Target: a band gap of 1.189 eV, within 0.050 eV. Candidates: 11 crystals that contain indium. Method: PBEsol in GPAW, one candidate per run. Geometry relaxation had been carried out with PBE and was not repeated here. The table below gives the mean atomic mass for each candidate.

```
candidate           mean atomic mass (u)
GaInAg2Se4 (I-4)                    89.5
TaInO4 (Cmmm)                       60.0
GaIn2Sb3 (I-4m2)                   110.8
Al3In3Bi3AsP2 (Cm)                  99.1
GaInSb2 (R3m)                      107.0
AlIn5P6 (P-4m2)                     65.6
GaInTeS (Pm)                        86.1
GaInSnO5 (P2/m)                     47.9
InAu4Ge (P-6m2)                    162.6
Al3Ga3In2N8 (Cm)                    39.5
Al7InAs3P5 (Cm)                     42.7
```

For crystals that contain indium, earlier results indicate that a higher mean atomic mass mostly goes with a smaller band gap. The next candidate is chosen on this basis. Starting with Al7InAs3P5, the result is 1.352 eV. Since the value is above the target, GaInSnO5 is chosen next for its higher mean atomic mass of 47.9 u. It yields 1.189 eV. Result: GaInSnO5, with 1.189 eV. The target of 1.189 eV is met after two runs.